### Locating the pressure at which GaAlAs2 (P-4m2) attains a given band gap

The pressure at which the band gap of GaAlAs2 (P-4m2) attains 1.777 eV, within 0.007 eV, was located by means of HSE06@PBE calculations in GPAW 26.7.0. Structural relaxation had been performed separately, using PBEsol, before the properties were calculated. Runs are available at 0, 1, 2 and 3 GPa and at no other settings.

At 1 GPa, the initial run gave a value of 1.829 eV. The result lies above the target. To establish the trend, a second point was calculated at 3 GPa, giving 1.925 eV. The last two results, joined by a straight line, point to about -0.1 GPa. A calculation at the nearest available setting, 0 GPa, gave 1.777 eV. The result is within the tolerance, and no further runs were needed. In total the search took three runs.